Here the task is to find which biaxial strain in the (100) plane gives RuAs4 (P2_1/c) a strain normal to the plane of -1.7 %, within 0.2 %, and PBE calculations in VASP do the work. We're limited here, because the only settings available for a run are -2, -1, +1 and +2 %.

Beginning at -2 %, the result is 1.8 %. The value so far is too high, and since a crystal that is stretched in a plane usually gets thinner across it, the next setting to try is +1 %, which gives -0.9 %. The linear estimate from the last two runs is about +1.9 %. We take +2 %, as close as we can get, which gives -1.7 %. That is within the tolerance of the target, so the search stops here.